Which of 14 single layers attains an effective hole mass of 3.08 mₑ, within a tolerance of 0.10 mₑ? Candidates are calculated in turn, at the r2SCAN+D3(BJ) level in VASP 6.6.1. Previous calculations provide the minimum direct gap for all of the candidates. These values are given below.

| candidate | minimum direct gap (eV) |
|---|---|
| Sn4Se7S | 1.221 |
| TiSn2S6 | 1.239 |
| Bi2Sb2Te5S | 1.162 |
| W2Se3S | 1.742 |
| As2Te3 | 0.929 |
| GaInS2 | 2.543 |
| ZrHf2Se2S4 | 1.313 |
| WMoTeSe3 | 1.428 |
| SnO2 | 4.003 |
| GaInSe2 | 2.106 |
| ZrSn2S6 | 1.775 |
| SnS2 | 2.229 |
| GaIn3Te4 | 1.764 |
| SnSe2 | 1.460 |

Earlier results for single layers show that those with a larger minimum direct gap mostly have a larger effective hole mass, and this guides the choice of candidate.

The calculation for GaInS2, the first candidate, yields 3.50 mₑ.

To lower the result, a candidate with a smaller minimum direct gap is needed, and GaInSe2 (2.106 eV) is calculated next, giving 3.51 mₑ.

That GaInSe2 moves the result away from the target indicates that the minimum direct gap is only a partial guide. The search is continued. The next candidate, GaIn3Te4, has a smaller minimum direct gap, namely 1.764 eV, since the last result was too high. Its value is 3.05 mₑ.

As the value lies within the tolerance of the target, this crystal is the one sought, found after three runs.